The aim here is to find the biaxial strain in its plane at which CdSnTeSe (single layer) has a mean nearest-neighbour distance of 2.750 Å, within 0.001 Å. The mean nearest-neighbour distance was calculated with LDA in SIESTA. Only the settings -1, 0, +1 and +2 % are accessible in these calculations.

We started at 0 %, which gives 2.744 Å. At this point the value is too low. It is known that stretching a crystal usually moves its atoms apart. Following this, we chose +2 %, which gives 2.758 Å.

The linear estimate based on the last two runs is about +0.9 %. At +1 %, the nearest setting available, the result is 2.750 Å. The result falls within the tolerance, which completes the search after three runs.